Screening films with (11-20) faces for a target surface energy

I have 12 films with (11-20) faces to choose from, and I want one with a surface energy of 1.201 J/m² within 0.080 J/m². I compute the surface energy for one candidate at a time, with PBE in the unnamed plane-wave code. I start from earlier calculations, which give the mean nearest-neighbour distance for every candidate:

```
candidate	crystal structure	film	mean nearest-neighbour distance (Å)
Al2CS(11-20)	R3m	10.4 Å	2.02
HfNb2VC4(11-20)	R3m	7.9 Å	2.10
Mg3ZnO4(11-20)	R-3m	4.5 Å	2.05
CaIF(11-20)	P6_3/mmc	5.5 Å	2.50
CdSnTeSe(11-20)	R3m	8.7 Å	2.72
Al4CoAg(11-20)	R-3m	6.2 Å	2.43
AlGaO3(11-20)	R-3	4.9 Å	1.85
NiPtSi(11-20)	P3m1	3.9 Å	2.29
In5As4N(11-20)	R3m	4.2 Å	2.46
Zn2Cd2Te3Se(11-20)	R3m	11.1 Å	2.65
Bi(11-20)	R-3m	11.5 Å	3.01
ScInN2(11-20)	R-3m	8.2 Å	2.20
```

Among films with (11-20) faces, earlier results show that a larger mean nearest-neighbour distance mostly goes with a lower surface energy. I let this guide which candidate to try.

1. The first candidate is In5As4N(11-20), with a surface energy of 0.255 J/m².
2. The value is too low. So the next pick is HfNb2VC4(11-20), whose mean nearest-neighbour distance is smaller, at 2.10 Å. It gives 3.029 J/m².
3. From a linear estimate over the last two runs, the mean nearest-neighbour distance should be about 2.34 Å. The closest remaining candidate is NiPtSi(11-20) at 2.29 Å, which gives 1.643 J/m².
4. A straight line through the last two results puts the target at a mean nearest-neighbour distance of about 2.35 Å. Of the remaining candidates, Al4CoAg(11-20) comes nearest (2.43 Å), and it gives 1.227 J/m².

I therefore ended the search here, since this is the crystal I set out to find.